We seek a crystal among 13 crystals that contain magnesium with a formation energy of -1.77 eV/atom, within 0.07 eV/atom. The formation energy is computed for one candidate at a time. The calculations use PBEsol in the unnamed plane-wave code.

The volumes per atom below are taken from earlier calculations, one per candidate.

| candidate | structure | volume per atom (Å³) |
|---|---|---|
| Mg2Pb2Te3Se | Pmmm | 28.761 |
| MgGeSe3 | R-3 | 22.232 |
| CaMgO2 | Pmn2_1 | 13.526 |
| NaMgAlS3 | C2/c | 20.477 |
| Mg2ZnCuO4 | Pm | 12.184 |
| MgSnO2 | P2_1/m | 15.958 |
| NaMgGaO3 | C2/c | 11.670 |
| Mg2Zn3SeS4 | I-4m2 | 21.101 |
| Mg3Cu3As4 | P-43m | 19.506 |
| Mg2SiSnN4 | I-4 | 12.209 |
| Mg3SnTe2S2 | P4/mmm | 23.657 |
| Mg12Co5Ni | C222 | 16.606 |
| MgCdHgSe3 | P3m1 | 27.683 |

Among crystals that contain magnesium, a larger volume per atom mostly goes with a higher formation energy. Earlier results show this. We use it to pick the next candidate.

1. The first candidate is Mg3SnTe2S2. Its formation energy comes out as -0.81 eV/atom.
2. The value is too high. We choose Mg12Co5Ni, whose volume per atom is smaller, at 16.606 Å³. It returns 0.04 eV/atom.
3. The value for Mg12Co5Ni moved further from the target. The tendency with volume per atom does not hold here. The search proceeds. Since the result is too high, NaMgGaO3 is chosen next for its smaller volume per atom of 11.670 Å³. It yields -1.93 eV/atom.
4. The linear estimate from the last two results is a volume per atom of about 12.071 Å³. The closest remaining candidate is Mg2ZnCuO4, with 12.184 Å³. Its result is -1.74 eV/atom.

This crystal meets the target of -1.77 eV/atom. The search stops here.